We search 12 films that contain calcium for an ionisation energy of 8.886 eV, within 0.200 eV. Each candidate is calculated in turn with HSE06@PBE in GPAW. All structures were first relaxed with PBE. The calculations here used those structures. For each candidate, the band gap is known from earlier work. The table collects these results.

```
candidate,crystal structure,film,band gap (eV)
Ca2NCl(11-20),P-3m1,5.4 Å,1.3
CaZnF4(001),I4_1/a,11.2 Å,7.3
CaMgF4(010),Cmmm,14.3 Å,8.0
Ca4LiGaAs4(010),Cm,4.2 Å,1.7
Ca4ZnO5(110),I4/m,21.1 Å,3.7
Ca2PbO4(010),Pbam,14.9 Å,2.7
CaO(001),rock salt,14.5 Å,4.3
CaH2(100),Pnma,5.9 Å,4.4
CaWO4(001),I4_1/a,8.6 Å,5.8
CaMg2Sb2(0001),P-3m1,22.7 Å,1.8
CaSeO3(110),Pnma,7.8 Å,5.6
CaZn2As2(10-11),P-3m1,9.7 Å,1.5
```

Earlier work on films that contain calcium shows a trend. A larger band gap mostly comes with a higher ionisation energy. The next candidate is chosen with this in mind.

We start with CaH2(100). The calculated ionisation energy is 6.097 eV.

This is too low. So a crystal with a larger band gap is next: CaZnF4(001), with a band gap of 7.3 eV. It gives 10.316 eV.

The last two results suggest, on a straight line, a band gap of about 6.3 eV. So CaWO4(001) comes next, with 5.8 eV. It gives 8.859 eV.

This crystal meets the target of 8.886 eV. No more candidates need testing.